Searching over the biaxial strain in the (001) plane for a target volume per atom in Ni3Cu2AgSn2 (Pmm2)

The task is to find the biaxial strain in the (001) plane at which Ni3Cu2AgSn2 (Pmm2) has a volume per atom of 14.78 Å³, within 0.02 Å³. The calculations are carried out with PBE in VASP. The set of available settings is limited to 0, +1.2, +2.4 and +3.6 %.

At 0 %, the first calculation gives 14.51 Å³. Our value is too low. It is known that stretching a crystal usually gives it more volume, so the search continues with +1.2 %. This gives 14.65 Å³.

From a straight line through the two most recent points, the target lies near +2.3 %. At +2.4 %, the nearest available setting, the result is 14.79 Å³. This is within the tolerance, so the search stops here.